For 11 crystals of space group Cmmm I look for a shear modulus of 62.05 GPa, allowing 4.00 GPa. The shear modulus is calculated in UPET with PET-OMat-S, one candidate after another. I list the volume per atom of each candidate as found in earlier calculations.

```
candidate	volume per atom (Å³)
MgIn2Sn	25.87
Mn3Co2RuGe6	14.99
Co2WMo	13.04
TaNb2Ru9	14.82
In3Ni2Au	19.28
HfGeO4	11.26
Al5Co2Ni3	11.87
Mn3Co2NiGe6	14.52
Y2AlGaPt8	17.98
Li2FeCl4	19.53
WMoSi4	13.63
```

Earlier results for crystals of space group Cmmm show that those with a larger volume per atom mostly have a lower shear modulus, and I use this to guide the choice.

A first calculation, for HfGeO4, gives a shear modulus of 106.57 GPa. The value exceeds the target. Next comes Mn3Co2RuGe6, with a larger volume per atom of 14.99 Å³, and it gives 85.22 GPa. The linear estimate through the last two points is a volume per atom of 19.04 Å³. The nearest candidate still open is In3Ni2Au, with 19.28 Å³. The result is 35.79 GPa. On a straight line through the last two results the target lies at a volume per atom of about 17.00 Å³, so I go to Y2AlGaPt8, which comes nearest among the rest at 17.98 Å³. It yields 51.64 GPa. The search ends without a match. From the results so far and the rule that guided the search, the wanted crystal should have a volume per atom between 14.99 Å³ and 17.98 Å³, but none of the untried candidates falls in that range. The closest result was that of Y2AlGaPt8, at 51.64 GPa.